Biaxial strain in the (001) plane and the mean nearest-neighbour distance of Ca2ZnO3 (Immm)

At which biaxial strain in the (001) plane does the mean nearest-neighbour distance of Ca2ZnO3 (Immm) reach 2.2555 Å, within 0.0010 Å? This is answered by calculations with rigid-ion Morse in LAMMPS 22 Jul 2025. For this question, the available settings are 0, +1.2, +2.4 and +3.6 % only.

The search starts at 0 %. The result there is 2.2341 Å.
So far the value is too low. It is known that stretching a crystal usually moves its atoms apart. The search therefore moves to +1.2 %, with the result 2.2402 Å.
A straight line through the last two points puts the target near +4.2 %. We run at +3.6 %, the nearest available setting, and obtain 2.2550 Å.
This agrees with the target of 2.2555 Å to within the tolerance, which ends the search after three runs.